For W2Si3Ge (Imma), we are looking for the pressure that gives a lattice parameter b of 9.1420 Å within 0.0040 Å. Each run is a PBE calculation in GPAW 26.7.0. Only 0, 1.5, 3 and 6 GPa are open to us as settings for the runs.

We started at 0 GPa and got 9.2307 Å. Our current value is too high, and pressure usually shortens the lattice parameters. That tells us which side to search, so the next setting was 3 GPa, giving 9.1844 Å. The linear estimate from the two most recent runs is about 5.7 GPa, so we went to the nearest available setting, 6 GPa. That gives 9.1411 Å. That result falls inside the tolerance, which completes the search.